This search asks which of 12 crystals that contain phosphorus reaches an effective electron mass of 0.098 mₑ, with a tolerance of 0.020 mₑ. The calculations use PBE in Elk and treat the candidates one by one. Before these calculations, the crystal structures had already been relaxed with a different method, PBEsol.

The table below lists the band gap of all candidates, taken from calculations done earlier.

```
candidate     structure  band gap (eV)
LaAlP2             P3m1          0.506
In3AsP2           I-4m2          0.302
AlP         zinc blende          1.590
AlIn2AsP2          P3m1          0.701
Ca3PH3            Pm-3m          2.361
Li3P              Fm-3m          1.528
Al4As3P           P-43m          1.352
LuAlP2             P3m1          1.596
Al4AsP3           P-43m          1.277
Al3InAs2P2        P-4m2          1.325
Al2SbP            P-4m2          0.639
Al3AsP2            P3m1          1.347
```

To choose among the candidates, we rely on earlier results for crystals that contain phosphorus. In those, a larger band gap has mostly been accompanied by a larger effective electron mass.

The first candidate is LuAlP2, and the calculation gives an effective electron mass of 0.503 mₑ. This is too high, so we next try a crystal with a smaller band gap: In3AsP2, whose band gap is 0.302 eV. It gives 0.025 mₑ. From a linear estimate based on the last two results, the target lies at a band gap of about 0.500 eV. Among those left, LaAlP2 is nearest (0.506 eV) and gives 0.190 mₑ. This is where the search finishes, and it finishes without finding the crystal we wanted. From what we have learned so far, and following the rule behind the search, its band gap ought to fall between 0.302 eV and 0.506 eV. None of the remaining candidates has a band gap in that interval, so no further runs are needed. For reference, the best result came from In3AsP2, at 0.025 mₑ.